For Hf5Ga3 (P6_3/mcm), the biaxial strain in the (0001) plane is varied until the strain normal to the plane reaches 0.877 % within 0.200 %. All runs use PET-MAD-S 1.6 in UPET 0.3.1. Calculations can be performed at -2.4, -1.2, +1.2 and +2.4 % only.

The search starts at +1.2 %, where the result is -0.859 %.

-1.2 % is chosen next because the value is too low and a crystal that is stretched in a plane usually gets thinner across it. The calculation returns 0.754 %.

The target of 0.877 % is met within the tolerance after two runs.